### Status of the search among crystals of four elements for a wanted volume per atom

The task is to find, among 13 crystals of four elements, a crystal whose volume per atom is 24.7 Å³ to within 0.6 Å³. Each candidate is calculated separately using the unnamed plane-wave code with r2SCAN+D3(BJ)-ATM. Here is the mean atomic mass of every candidate, known in advance.

| candidate | mean atomic mass (u) |
|---|---|
| Ga2BSbAs2 (P3m1) | 70.3 |
| ZnSnAsP (R3m) | 72.5 |
| H4SeC9N2 (C2/m) | 13.7 |
| Ti3ReSe3S5 (P3m1) | 60.6 |
| Al2InAsP2 (P3m1) | 50.9 |
| Al2Ga2InAs5 (Imm2) | 68.3 |
| Li2MgZrO4 (I-4m2) | 24.2 |
| Al2GaIn2As5 (R3m) | 72.8 |
| Hg2GeSnAs4 (I-4) | 111.5 |
| CaAlAsO (P6_3mc) | 39.5 |
| SrCdSn2P4 (I-4) | 70.2 |
| Al2GaInN4 (I-4) | 36.8 |
| ScAlIn2O6 (Cm) | 39.8 |

Among crystals of four elements, earlier results show that a higher mean atomic mass mostly goes with a larger volume per atom. I let this guide which candidate to try.

Starting with Ti3ReSe3S5, I get 20.1 Å³ for the volume per atom.

The value is below the target. I therefore chose ZnSnAsP, with its higher mean atomic mass of 72.5 u, and got 23.6 Å³.

Drawing a straight line through the two latest results suggests a mean atomic mass of roughly 76.2 u. The closest remaining crystal is Al2GaIn2As5, at 72.8 u, which yields 24.7 Å³.

This crystal is the one that matches the target of 24.7 Å³, so the search is complete.